### Candidates for a target defect formation energy among point defects in crystals that contain iodine

The task is to find which of 11 point defects in crystals that contain iodine has a defect formation energy of 3.556 eV, within 0.200 eV. Single-candidate runs with MACE-MPA-0+D3(BJ) in MACE 0.3.16 are used. Values of the maximum shift of a host atom from earlier calculations are given for each candidate in the table below.

| candidate | crystal structure | defect | max. shift of a host atom (Å) |
|---|---|---|---|
| Sr4SiIBr3 | P-43m | Sr vacancy, cell of 35 atoms | 2.33 |
| CsRbSnI6 | F-43m | Rb vacancy, cell of 35 atoms | 0.07 |
| ZrI2Cl2 | P2/c | I vacancy, cell of 29 atoms | 0.67 |
| LiAuI4 | P2_1/c | Li-on-Au antisite, cell of 24 atoms | 0.93 |
| Bi2I5Br | Cm | Br interstitial, cell of 25 atoms | 1.57 |
| Cd2I3Cl | R-3m | Cl-on-I antisite, cell of 24 atoms | 0.14 |
| NbI2O | C2 | Nb vacancy, cell of 31 atoms | 0.35 |
| BiI | C2/m | I vacancy (site 1 of 2), cell of 23 atoms | 0.51 |
| ZnI2O6 | P3 | Li interstitial, cell of 28 atoms | 2.12 |
| RbKIBr | P4/mmm | Rb vacancy, cell of 31 atoms | 0.14 |
| BiSI | Pnma | I-on-Bi antisite, cell of 24 atoms | 0.38 |

Trend for point defects in crystals that contain iodine from earlier results: larger maximum shift of a host atom, mostly lower defect formation energy. The search follows this trend. The Li interstitial in ZnI2O6 is taken first. Result: −3.358 eV. The value is below the target. The next candidate, the Rb vacancy in CsRbSnI6, has a smaller maximum shift of a host atom (0.07 Å) and gives 3.617 eV. This meets the target within the tolerance, and the search among the crystals ends here.